## Search for the biaxial strain in the (110) plane that gives Al2BAs3 (I-4m2) the wanted basal-plane lattice thermal conductivity at 300 K

Using UPET with PET-MAD-S 1.6, a series of runs for Al2BAs3 (I-4m2) was made to locate the biaxial strain in the (110) plane that gives a basal-plane lattice thermal conductivity at 300 K of 67.5 W/(m K) to within 0.2 W/(m K). At -1.5, -1, -0.5 and 0 %, and at no other setting, runs could be performed.

The search begins at −0.5 %, where the result is 67.9 W/(m K). To see which way to move from a value that is too high, the setting is changed to −1 %, where the result is 69.3 W/(m K). Going the other way, to 0 %, yields 67.4 W/(m K). That is close enough to 67.5 W/(m K), and the search concludes after three runs. An interpolation between the runs places the exact value of 67.5 W/(m K) at roughly −0.100 %.